# Finding the biaxial strain in the (0001) plane that gives Li2Sn2C3 (R3m) a chosen volume per atom

For Li2Sn2C3 (R3m), the question is at which biaxial strain in the (0001) plane the volume per atom reaches 14.403 Å³, within 0.030 Å³. Calculations with PBE in CP2K 2026.2 answer it one run at a time. It helps to keep in mind that the calculations cover just -0.8, 0, +0.8 and +1.6 %, and nothing beyond these settings.

The first run, at 0 %, gives 14.588 Å³. It is known that stretching a crystal usually gives it more volume. Because the result obtained so far is too high, the next run uses -0.8 %, and it yields 14.406 Å³. With 14.406 Å³ at -0.8 %, the 14.403 Å³ target is met after two runs.